**The density of states near the Fermi level of crystals that contain tellurium and the search for a given value**

Using AM05 in VASP 6.6.1, I calculated the density of states near the Fermi level for one candidate at a time, to find which of 13 crystals that contain tellurium reaches 0.25 states/eV per atom within 0.02 states/eV per atom. Before these calculations, the structures were relaxed with PBEsol.

Below is the mean atomic mass of every candidate, which did not need to be calculated:

```
candidate	structure	mean atomic mass (u)
Cu4TeSeS2	P3m1	66
CrFeTe2	P-3m1	91
Fe2Cu2Te3S	C2	82
Rh3Te4	C2/m	117
Fe4TeSeS2	P-6m2	62
Ga2Sb2Te3Se3	C2/m	100
Mn4TeSeS2	P-6m2	61
RhTe2	Pnnm	119
Mn2Te3	R-3c	99
CdPbTe2	R-3m	144
NiPtTe2	R3m	127
Ba2CuTeSe6	I4/m	94
Cr2Te3	R-3	97
```

Earlier results for crystals that contain tellurium show that those with a higher mean atomic mass mostly have a lower density of states near the Fermi level. I used this to guide the choice of candidates.

The first calculation, for Cr2Te3, gave 0.35 states/eV per atom.

As the value was too high, I moved to Ga2Sb2Te3Se3, whose mean atomic mass of 100 u is higher. It gave 0.27 states/eV per atom.

That result identifies the crystal I was looking for, and no further candidates were examined.